Candidates are 10 crystals that contain gallium. Want mean nearest-neighbour distance at 3.0141 Å, within 0.0400 Å. PBEsol in the unnamed plane-wave code, one at a time. Mean atomic mass for all candidates, known beforehand:

```
candidate           mean atomic mass (u)
GaIn (R-3m)                           92
Rb4NbGaF12 (P-3m1)                    41
GaAgSe2 (P3m1)                        84
GaTe (I4/mcm)                         99
Sc2Al3GaN6 (C2/m)                     27
Ga3SbN2 (Cmc2_1)                      60
GaAl3N4 (P-43m)                       26
Ga3InO6 (Cm)                          42
MgGa2SnN4 (Pm)                        42
Y2AlGaN4 (P3m1)                       41
```

We pick using a trend seen before in crystals that contain gallium. Those with a higher mean atomic mass mostly have a larger mean nearest-neighbour distance. The trend is not assumed beyond crystals that contain gallium.

1. Started with Sc2Al3GaN6. Got 2.0710 Å.
2. Under target, so higher mean atomic mass next. Candidate GaIn, mean atomic mass 92 u. Result: 3.0200 Å.

This is the crystal we were looking for. The search ends.